For NiCu2PbS4 (I-4), which strain along [001] under uniaxial stress brings the volume per atom to 19.075 Å³, give or take 0.004 Å³? We find out by running PBEsol in VASP 6.6.1. Only the settings -1.6, -0.8, 0, +0.8 and +1.6 % can actually be computed here.

Our first calculation is at 0 %, and it gives 19.103 Å³. We are too high at the moment. Recall that stretching a crystal usually gives it more volume. Following that, we try −0.8 % next, which gives 19.077 Å³. This lands close enough to 19.075 Å³, and we stop.